### Finding the pressure that gives Sr2ZnPdSi6 (Cm) a chosen lattice parameter a

Problem: find the pressure for which the calculated lattice parameter a of Sr2ZnPdSi6 (Cm) lies within 0.0200 Å of 10.4149 Å. Method: PET-OMat-S, in UPET. Only the following settings are available for runs: 0, 5, 10, 15 and 20 GPa.

We begin at 0 GPa and obtain 10.8656 Å.

At this stage the value is too high. Physics helps with the next step: pressure usually shortens the lattice parameters. We therefore choose 10 GPa, which gives 10.5572 Å.

Drawing a straight line through the last two results, we expect the target near 14.6 GPa. We run at 15 GPa, the closest setting available, and obtain 10.4562 Å.

Not far enough yet. The next setting along the same direction is 20 GPa, and it gives 10.3761 Å.

We are left with two neighbouring settings, 15 GPa and 20 GPa, whose results bracket the target of 10.4149 Å without either falling within the tolerance. The closer result belongs to 20 GPa: 10.3761 Å. A straight line through both results meets the target at about 17.6 GPa.